The question here is which pressure brings the density of Ni3Pt2Si3Ge2 (P3m1) to 9.25 g/cm³, with a tolerance of 0.04 g/cm³. The runs were done with PET-OMat-S in UPET. Runs are possible only at the following settings: 0, 3, 6 and 12 GPa.

At 0 GPa, the first result is 8.52 g/cm³. The current result is too low. We know that pressure raises the density, so we move to 6 GPa, and the value there is 8.93 g/cm³.

A straight line through the two latest results hits the target at about 10.7 GPa. The closest setting is 12 GPa, with a result of 9.26 g/cm³. This meets the target of 9.25 g/cm³ within the tolerance, so no further runs are needed. In total the search took three runs.